Search among films with (010) faces for a crystal with a prescribed ionisation energy

To find a crystal among 10 films with (010) faces with an ionisation energy of 8.22 eV (within 0.09 eV), candidates were calculated one after another at the HSE06@PBE level using GPAW. The crystal structures used in these calculations had previously been relaxed at the r2SCAN level. For each candidate, the table below gives the band gap obtained in earlier calculations.

| candidate | crystal structure | film | band gap (eV) |
|---|---|---|---|
| NaNO2(010) | Imm2 | 13.5 Å | 3.847 |
| GeSe2O6(010) | P2_1/c | 7.0 Å | 5.013 |
| MgCd2C3N6(010) | C2/m | 5.2 Å | 3.422 |
| Al4GaAs5(010) | Cm | 4.0 Å | 2.581 |
| AlGaS3(010) | Cc | 6.4 Å | 3.285 |
| Y2Si2O7(010) | P2_1/c | 10.8 Å | 5.840 |
| Cd3SeS2(010) | Imm2 | 6.3 Å | 2.347 |
| Ta2O5(010) | Cmmm | 19.5 Å | 2.833 |
| GaAlN2(010) | Cm | 4.7 Å | 2.846 |
| ZrHfO4(010) | Pc | 15.1 Å | 5.314 |

For films with (010) faces, earlier results indicate that the ionisation energy is mostly higher where the band gap is larger. We use this to guide the choice. For the first candidate, Al4GaAs5(010), the calculation gives 6.01 eV. The value lies below the target, and the next candidate, ZrHfO4(010), has a larger band gap of 5.314 eV. It yields 8.21 eV. This matches the target of 8.22 eV within the tolerance, so this crystal is the one in question.